This experiment determines, with LDA in the unnamed code, the biaxial strain in the plane normal to [111] at which Cu (fcc) has a pressure within 0.3 GPa of -2.7 GPa. Calculations can be carried out at the following settings only: -1.67, -0.83, -0.42, +0.42, +0.83, +1.25, +1.67, +2.08 and +2.5 %.

At +0.42 % the first result is -1.0 GPa. The current result is too high. It is known that stretching a crystal lowers the pressure in it, so the search moves to +1.25 %, where the value is -2.7 GPa. The value is within the tolerance, which ends the search after two runs.